## A target density among crystals with the cubic Laves structure

The question is which of 9 crystals with the cubic Laves structure has a density of 9.5 g/cm³, within 0.3 g/cm³. We calculate the density one candidate at a time, with SevenNet-l3i5 in SevenNet. The table below lists the known mean atomic mass of each candidate.

| candidate | mean atomic mass (u) |
|---|---|
| ZrZn2 | 74 |
| ScAu2 | 146 |
| Zn2Cu | 65 |
| ScIr2 | 143 |
| MgCu2 | 50 |
| LaIr2 | 174 |
| HfTa2 | 180 |
| HfV2 | 93 |
| HfNb2 | 121 |

Among crystals with the cubic Laves structure, a higher mean atomic mass has mostly gone with a higher density in earlier results. We use this to decide which candidate to try.

The search begins with MgCu2, whose density turns out to be 5.8 g/cm³.

That is too low, so we turn to a crystal with a higher mean atomic mass: HfV2, whose mean atomic mass is 93 u. It gives 9.5 g/cm³.

This is the crystal we were looking for, and the search ends here.